### Lattice parameter c of AlBN2 (Pmm2) as a function of pressure

We search for the pressure that brings the lattice parameter c of AlBN2 (Pmm2) to 4.9866 Å ± 0.0005 Å, using r2SCAN+rVV10 in the unnamed code. Only 0, 1.5, 3, 4.5 and 6 GPa can be used as settings for the runs.

A first calculation at 0 GPa returns 4.9879 Å. The current value is too high. It is known that pressure usually shortens the lattice parameters. Accordingly, 3 GPa comes next and yields 4.9833 Å.

A straight line through the two latest results crosses the target at roughly 0.8 GPa. With 1.5 GPa as the nearest available setting, the run gives 4.9856 Å. No available setting reaches the target of 4.9866 Å within the tolerance. The target lies between the results at the neighbouring settings 0 GPa and 1.5 GPa, but neither is close enough. The closest is 1.5 GPa, with 4.9856 Å. A straight line between the two results reaches 4.9866 Å at about 0.8 GPa.